Using LDA in SIESTA, we search for the pressure at which the volume per atom of NbInS4 (R-3m) comes to 15.279 Å³, allowing a deviation of 0.200 Å³. Our calculations admit no settings other than 0, 5, 10 and 20 GPa.

The search opens with a run at 0 GPa. It yields 19.417 Å³.
So far the value is too high. Given that pressure lowers the volume per atom, the search turns to 10 GPa, where the calculation yields 17.705 Å³.
The last two runs, joined by a straight line, point to roughly 24.2 GPa. We choose 20 GPa, the nearest available setting, and find 15.413 Å³.
The result is close enough to the target of 15.279 Å³, so no further run is needed.